## Matching a required minimum direct gap among crystals of space group I-42d

Task: find which of 16 crystals of space group I-42d has a minimum direct gap of 2.273 eV, within 0.100 eV. Minimum direct gap is calculated one candidate at a time with r2SCAN in the unnamed code.

Earlier calculations provide the following mean nearest-neighbour distances for the candidates.

| candidate | mean nearest-neighbour distance (Å) |
|---|---|
| GeSe2 | 2.372 |
| Zn2SeS | 2.368 |
| AlInAs2 | 2.506 |
| Mg2TeSe | 2.640 |
| GeO2 | 1.745 |
| GeS2 | 2.228 |
| ZnGeP2 | 2.340 |
| LiAlO2 | 1.822 |
| LiGaS2 | 2.319 |
| ZnBeTe2 | 2.505 |
| LiInTe2 | 2.779 |
| Si2GeN4 | 1.755 |
| Ga2SiS | 2.392 |
| Hf2GeN4 | 1.916 |
| ZnSnAs2 | 2.505 |
| CaLa2S4 | 2.885 |

In earlier results for crystals of space group I-42d, the mean nearest-neighbour distance and the minimum direct gap mostly move in opposite directions. A candidate with a larger mean nearest-neighbour distance is therefore expected to have a smaller minimum direct gap.

First run: AlInAs2, giving 1.299 eV. The value is too low. GeS2, whose mean nearest-neighbour distance is smaller at 2.228 Å, gives 3.149 eV. Estimating linearly, the target corresponds to a mean nearest-neighbour distance of about 2.360 Å. Zn2SeS, at 2.368 Å, is run next and gives 2.241 eV. The result lies within the tolerance, so the search stops at this crystal.